Among 8 crystals that contain hafnium, the goal is a maximum zone-centre phonon frequency without LO shift of 951.1 cm⁻¹, within 20.0 cm⁻¹. Candidates are calculated individually with PET-OMat-S using UPET.

From earlier calculations, the mean nearest-neighbour distance of each candidate is already known:

```json
[
  {"candidate": "ZrHf2C3 (I4/mmm)", "mean nearest-neighbour distance (Å)": 2.32},
  {"candidate": "KHf2InSe6 (Amm2)", "mean nearest-neighbour distance (Å)": 2.71},
  {"candidate": "HfTiW2O10 (Pmm2)", "mean nearest-neighbour distance (Å)": 1.90},
  {"candidate": "BaHfCuO4 (I4mm)", "mean nearest-neighbour distance (Å)": 2.10},
  {"candidate": "HfMnNi2O6 (R3)", "mean nearest-neighbour distance (Å)": 1.98},
  {"candidate": "BaSrHf2Au4Bi4 (R3m)", "mean nearest-neighbour distance (Å)": 2.95},
  {"candidate": "BaHfBiSb (R3m)", "mean nearest-neighbour distance (Å)": 3.11},
  {"candidate": "ZrHfMo4N6 (R3)", "mean nearest-neighbour distance (Å)": 2.20}
]
```

For crystals that contain hafnium, earlier results show that those with a larger mean nearest-neighbour distance mostly have a lower maximum zone-centre phonon frequency without LO shift. That helps decide which candidate to try next.

1. I started with BaSrHf2Au4Bi4, whose maximum zone-centre phonon frequency without LO shift comes out as 123.2 cm⁻¹.
2. That falls short, so the next candidate is HfTiW2O10, with a smaller mean nearest-neighbour distance of 1.90 Å. Its result is 940.0 cm⁻¹.

So this is the one, and the search ends after two runs.